### Finding a target elastic constant C12 among crystals that contain tin

Which of these 13 crystals that contain tin reaches an elastic constant C12 of 46.97 GPa within 4.00 GPa? Running them in turn with SevenNet-l3i5 in SevenNet 0.13.0.

Known from earlier runs: the volume per atom of each candidate. See the table.

```
candidate,structure,volume per atom (Å³)
TaGe3Sn4,P3m1,29.57
Rb2Sn2O5,P4/mmm,16.91
CuPdPtSn,F-43m,15.99
Si2Ge3Sn,I-4m2,24.16
HfGe3Sn4,P3m1,29.93
MgCuGeSnO6,R3,10.91
Si3Sn5,P3m1,29.59
Ge3Sn3As8,R3,26.60
Si7SnC8,P3m1,11.19
CuAu5Sn6,P-3m1,23.10
Au8Sn,I4/mmm,18.78
HfZn2SnO6,R3,11.82
GeSn2C,R3m,20.47
```

Among crystals that contain tin, earlier results link a larger volume per atom to a lower elastic constant C12 in most cases. The choice follows this.

First calculation, Rb2Sn2O5: 109.89 GPa. Over target, so larger volume per atom next. Candidate Ge3Sn3As8, volume per atom 26.60 Å³. Result: 19.24 GPa. Linear estimate: volume per atom near 23.64 Å³. Nearest remaining candidate is Si2Ge3Sn, at 24.16 Å³. Got 44.55 GPa. That matches the target of 46.97 GPa. This is the crystal we looked for.